Search over the biaxial strain in the (0001) plane for a specified strain normal to the plane in Al3Ga5Se8 (P3m1)

At what biaxial strain in the (0001) plane does the strain normal to the plane of Al3Ga5Se8 (P3m1) reach -0.6 %, to within 0.1 %? This is answered with a series of r2SCAN+D3(BJ) calculations in GPAW. Only the settings -2, -1, +1 and +2 % are available for runs in this workflow.

A first calculation at +2 % returns -1.2 %. Because a crystal that is stretched in a plane usually gets thinner across it and the current value is too low, the workflow selects -1 % as the next setting. It returns 0.6 %. A straight line through the last two runs reaches the target at about +1.0 %. The nearest available setting is +1 %, which gives -0.6 %. As this falls within the tolerance, the search is complete after three runs.